Locating the share of S replaced by Se at which AgGaS2 (I-42d) reaches the wanted lattice parameter c

This search fixes the share of S replaced by Se for which AgGaS2 (I-42d) reaches a lattice parameter c of 10.6169 Å, give or take 0.0300 Å. Calculations: PBEsol, VASP 6.6.1. We can run the calculations only at 0, 25, 50, 75 and 100 %.

The run at 50 % gives 10.8017 Å. Too high so far, and the direction is unclear from a single run. We add a run at 100 %: 11.1051 Å. The linear estimate from the last two runs points to 20 %. We run at 25 %, the closest setting we have, and get 10.6296 Å. That lies close enough to 10.6169 Å, and the search ends after three runs.